Which of 13 crystals that contain silicon has a maximum zone-centre phonon frequency without LO shift of 871.4 cm⁻¹, within 20.0 cm⁻¹? We calculate the maximum zone-centre phonon frequency without LO shift candidate by candidate with PET-OMat-S in UPET 0.3.1. The table below lists the mean nearest-neighbour distance of each candidate from earlier calculations.

| candidate | structure | mean nearest-neighbour distance (Å) |
|---|---|---|
| MgSiN2 | R3m | 1.796 |
| ZrSiS4 | R-3m | 2.457 |
| SiSnC | Cm | 2.095 |
| HfSiGe2 | P-4m2 | 2.490 |
| TaW2Si3Ge3 | I4mm | 2.668 |
| Co7IrSi4 | Pmm2 | 2.328 |
| ZrSi | Cmmm | 2.741 |
| Zr2Si3Sn2C3 | R3m | 2.204 |
| Si3Sn2C3 | Cm | 1.918 |
| PdPt3Si4 | Pm | 2.434 |
| Co3PdSi4 | Pm | 2.300 |
| NbSi2SnC2 | P3m1 | 2.027 |
| SiSn2Pb5 | P3m1 | 2.877 |

Among crystals that contain silicon, a larger mean nearest-neighbour distance has mostly gone together with a lower maximum zone-centre phonon frequency without LO shift in earlier results, and the search makes use of this.

The first candidate is ZrSi, and its maximum zone-centre phonon frequency without LO shift comes out as 338.5 cm⁻¹. Since the result is too low, we go to a smaller mean nearest-neighbour distance: SiSnC, at 2.095 Å, gives 721.0 cm⁻¹. Drawing a straight line through the last two results, we expect the target at a mean nearest-neighbour distance of about 1.841 Å. The nearest candidate left is MgSiN2 (1.796 Å), which yields 1018.5 cm⁻¹. A straight line through the two latest results points to a mean nearest-neighbour distance near 1.944 Å. Of the candidates left, Si3Sn2C3 (1.918 Å) fits best. It gives 913.7 cm⁻¹. From a linear estimate through the last two points, the target lies at a mean nearest-neighbour distance of about 1.967 Å. NbSi2SnC2, at 2.027 Å, comes closest and returns 861.6 cm⁻¹. This crystal is the one the search looks for, and the search ends after five runs.